Finding a target electron affinity among films that contain oxygen

Question: which of 8 films that contain oxygen has an electron affinity of 3.191 eV, within 0.100 eV? Method: PW91 in VASP, one candidate per run. Before these calculations, each structure had been relaxed with PBEsol. The band gaps of the candidates come from earlier calculations. They are as follows.

| candidate | crystal structure | film | band gap (eV) |
|---|---|---|---|
| BeO(10-10) | wurtzite | 18.7 Å | 5.7 |
| ZrTiO4(100) | Pmma | 9.7 Å | 2.2 |
| ZrHfO4(010) | P2_1/m | 7.1 Å | 3.5 |
| SiSnSeO3(010) | – | 9 Å, Se at the surface | 0.7 |
| TiO2(001) | I4_1/amd | 12.0 Å | 1.4 |
| YTaO4(010) | P2/c | 16.3 Å | 4.1 |
| Ca2SnO4(010) | Pbam | 14.5 Å | 2.8 |
| SnO2(100) | rutile | 7.2 Å | 1.7 |

Earlier results for films that contain oxygen show that a larger band gap mostly goes with a smaller electron affinity. This guides the choice of candidates. The first candidate is SnO2(100). Its electron affinity comes out at 6.334 eV. Too high. YTaO4(010) is chosen next for its larger band gap of 4.1 eV. The result is 3.557 eV. This is too high. A crystal with a larger band gap is next: BeO(10-10), with 5.7 eV. It gives 1.394 eV. Search closed without a match after three runs. The results so far and the search rule put the wanted band gap between 4.1 eV and 5.7 eV. No untried candidate has a band gap in that interval. The closest result was that of YTaO4(010), at 3.557 eV.